Which of the 9 films that contain phosphorus reaches an ionisation energy of 5.26 eV, within 0.01 eV? To answer this, r2SCAN calculations in GPAW 26.7.0 are run for one candidate at a time. Structures used here come from an earlier relaxation with PBE. Each candidate's band gap, known from earlier calculations, appears in the following table.

```
candidate       crystal structure                    film  band gap (eV)
BeGeAsP(11-20)                R3m                   9.5 Å          0.216
GaInAsP(11-20)                R3m                   8.3 Å          1.552
GaP(10-10)               wurtzite                  13.4 Å          1.660
In3AsP2(100)                I-4m2                   8.5 Å          1.317
InP(110)                        –   8 Å, P at the surface          1.520
ScPO4(110)               I4_1/amd                   4.7 Å          4.529
AlGaSbP(11-20)                R3m                   8.3 Å          1.206
In2SbP(110)                     –  8 Å, Sb at the surface          0.859
AlGa2P2N(100)                Imm2                   7.3 Å          0.774
```

In earlier results for films that contain phosphorus, the ionisation energy is mostly higher where the band gap is larger. This is used to choose the next candidate.

The first candidate is GaP(10-10), with an ionisation energy of 5.50 eV.

Too high. Next comes In3AsP2(100), whose band gap is smaller, at 1.317 eV, and its result is 5.32 eV.

Linear estimation from the last two results suggests a band gap of about 1.203 eV. With 1.206 eV, AlGaSbP(11-20) is the nearest candidate left. It yields 5.26 eV.

With this result, the crystal sought has been found.